Selection of a crystal with a chosen minimum optical phonon frequency from crystals that contain silicon

The goal is a crystal with a minimum optical phonon frequency of 317.7 cm⁻¹, within 10.0 cm⁻¹, from among 13 crystals that contain silicon. Each candidate is computed separately using AM05 in VASP. Earlier calculations provide the following volume per atom for the candidates.

<table>
<tr><th>candidate</th><th>structure</th><th>volume per atom (Å³)</th></tr>
<tr><td>CoSi</td><td>P2_13</td><td>10.484</td></tr>
<tr><td>HfSiC2</td><td>P-4m2</td><td>12.899</td></tr>
<tr><td>Si2Ge</td><td>Imm2</td><td>21.013</td></tr>
<tr><td>SrSiO3</td><td>cubic perovskite</td><td>9.801</td></tr>
<tr><td>SiGe3</td><td>P3m1</td><td>22.293</td></tr>
<tr><td>RuSi2</td><td>fluorite</td><td>14.820</td></tr>
<tr><td>TiSiO4</td><td>F-43m</td><td>20.643</td></tr>
<tr><td>SiO2</td><td>Pa-3</td><td>7.354</td></tr>
<tr><td>Si7Ge</td><td>Pmm2</td><td>20.425</td></tr>
<tr><td>WSi2</td><td>I4/mmm</td><td>13.276</td></tr>
<tr><td>NiSi2</td><td>fluorite</td><td>12.955</td></tr>
<tr><td>HfSiS</td><td>P4/nmm</td><td>16.073</td></tr>
<tr><td>ZrSiO4</td><td>I4_1/amd</td><td>10.948</td></tr>
</table>

For crystals that contain silicon, earlier results indicate that the minimum optical phonon frequency is mostly lower where the volume per atom is larger. This serves as a guide. The first candidate is TiSiO4. Its minimum optical phonon frequency comes out as 22.2 cm⁻¹. This is too low, so a crystal with a smaller volume per atom is next: SiO2, with 7.354 Å³. It gives 320.6 cm⁻¹. The search is complete. This crystal is the one that was looked for.